Using PBE+D3(BJ) in Quantum ESPRESSO 7.5, I searched for the biaxial strain in the (0001) plane at which Bi2Te3 (R-3m) has a density of 7.880 g/cm³, to within 0.005 g/cm³. The available runs cover -0.5, 0, +0.5 and +1 % and nothing in between.

My first calculation is at +0.5 %. It gives 7.921 g/cm³. With the value too high, I used what is known from physics: stretching a crystal usually lowers its density. That pointed me to +1 %, and the run gave 7.883 g/cm³. That is close enough, so no further runs were needed.